## Locating a chosen defect formation energy within point defects in crystals that contain sulfur

I looked for a crystal among 8 point defects in crystals that contain sulfur with a defect formation energy of 1.289 eV, within 0.090 eV, calculating the defect formation energy for one candidate at a time with HSE06 in the unnamed code. Each candidate's outward shift of the neighbours was already available from earlier calculations. I list them here.

```
candidate    crystal structure                                             defect  mean outward shift of neighbours (Å)
Mg3Cd3Te2S4                 Pm  Cd-on-Mg antisite (site 1 of 3), cell of 48 atoms                                   0.1
Zn3Cd4SeS6                 R3m          S vacancy (site 6 of 6), cell of 41 atoms                                  −0.3
Zn7Te4S3                  Imm2          S vacancy (site 2 of 2), cell of 27 atoms                                   0.0
Cd2SeS                   I-42d                 Se-on-S antisite, cell of 40 atoms                                   0.1
La3SO3                     R-3                        S vacancy, cell of 27 atoms                                   0.0
Ga2SeS2                 I4_1md                        S vacancy, cell of 39 atoms                                   0.1
Pb7TeSeS5                  R3m          S vacancy (site 2 of 5), cell of 41 atoms                                  −0.1
BaAl2Se2S2                Cccm                       Se vacancy, cell of 41 atoms                                  −0.2
```

To choose among the candidates, I relied on earlier results for point defects in crystals that contain sulfur: in these, the defect formation energy is mostly lower where the outward shift of the neighbours is larger.

The first candidate is the S vacancy in Pb7TeSeS5, whose defect formation energy comes out as 2.218 eV.

The value is above the target. Moving to a larger outward shift of the neighbours, I calculated the S vacancy in Zn7Te4S3, whose outward shift of the neighbours is 0.0 Å, and found 3.489 eV.

The result of the S vacancy in Zn7Te4S3 departs from the expected trend and moves away from the target, so more than the outward shift of the neighbours is involved. The search went on. To bring the result down, I turned to the Cd-on-Mg antisite in Mg3Cd3Te2S4, which has a larger outward shift of the neighbours of 0.1 Å. Its result is 1.315 eV.

The search therefore ends here, with this crystal as the one sought.